Among 8 crystals that contain antimony, we look for one whose minimum direct gap lies within 0.030 eV of 0.787 eV. The calculations use GPAW 26.7.0 at the PBEsol level, one candidate at a time.

The formation energy of each candidate is known from earlier calculations and is listed below.

| candidate | structure | formation energy (eV/atom) |
|---|---|---|
| Na2Mg2SbP | P4mm | -0.540 |
| ZnPbSb4O12 | P-31m | -1.458 |
| ZnSiSbAs | I2_12_12_1 | -0.029 |
| AlGa3Sb4 | P-43m | -0.128 |
| ScPtSb | half-Heusler | -1.189 |
| Al3GaSb4 | Amm2 | -0.125 |
| Al6SbAs5 | P3m1 | -0.360 |
| K4AgAuBiSb | Cm | -0.397 |

Earlier results for crystals that contain antimony show that those with a higher formation energy mostly have a smaller minimum direct gap, and this guides the choice of the next candidate. First, AlGa3Sb4 is calculated, giving 0.337 eV. Too low. The next choice is Na2Mg2SbP, whose formation energy of -0.540 eV/atom is lower, and it yields 0.853 eV. A straight line through the last two results puts the target at a formation energy of about -0.487 eV/atom. Of the remaining candidates, K4AgAuBiSb comes closest (-0.397 eV/atom), and it gives 1.174 eV. This goes against expectation: K4AgAuBiSb brings the value further from the target, so factors other than the formation energy play a part. The search proceeds. As the value exceeds the target, a crystal with a higher formation energy is chosen next. This is Al6SbAs5, at -0.360 eV/atom, and the result is 0.772 eV. With this result inside the tolerance, the crystal sought has been found.